Screening crystals with the rock-salt structure that contain selenium for a target Young's modulus

A search was undertaken among 9 crystals with the rock-salt structure that contain selenium for a Young's modulus of 79.4 GPa, within 2.0 GPa. Candidates are treated individually, with PET-OMAD-S in UPET 0.3.1.

For each candidate, the volume per atom has been determined in earlier calculations. These values are as follows.

```
candidate  volume per atom (Å³)
PbSe                     28.434
CdSe                     22.312
ScSe                     19.639
PdSe                     17.489
CaSe                     25.255
PtSe                     17.693
BaSe                     35.311
NiSe                     14.679
ZnSe                     18.307
```

Among crystals with the rock-salt structure that contain selenium, earlier results indicate that a larger volume per atom mostly goes with a lower Young's modulus. The selection of candidates is guided accordingly. The first candidate is PtSe, whose Young's modulus comes out as 81.8 GPa. The result lies above the target. Accordingly, ZnSe was selected, whose volume per atom of 18.307 Å³ is larger. Its calculation yielded 95.8 GPa. The result for ZnSe moved away from the target, contrary to the rule of thumb, which indicates that volume per atom is not the only factor. The search continues. Since the value exceeds the target, the next candidate was chosen with a larger volume per atom. This is CaSe, at 25.255 Å³, and the result was 79.1 GPa. This identifies the crystal sought, and no further candidates need to be examined.